Using PBE0@PBE in GPAW 26.7.0, candidates among 8 single layers are calculated one by one until one has an ionisation energy within 0.1 eV of 6.3 eV. The crystal structures were relaxed beforehand with another method, rev-vdW-DF2.

Given data: the band gap of every candidate, taken from earlier calculations.

```
candidate    band gap (eV)
SnPbBr4                3.8
PbHClO                 5.1
Sn2BiSb3Te8            1.4
WSe2                   2.9
WMoS4                  3.0
WTe2                   2.3
WS2                    3.1
GaSe                   3.5
```

Earlier results for single layers show that those with a larger band gap mostly have a higher ionisation energy. This guides the choice of the next candidate. For SnPbBr4, the first candidate, the calculation gives 7.4 eV. The result lies above the target, so WTe2, whose band gap is smaller at 2.3 eV, is tried. It gives 5.2 eV. Next comes WMoS4, whose band gap of 3.0 eV is nearest to 3.0 eV, where a straight line through the last two results reaches the target. It gives 6.4 eV. Here the crystal meets the target of 6.3 eV, and no further candidates need checking.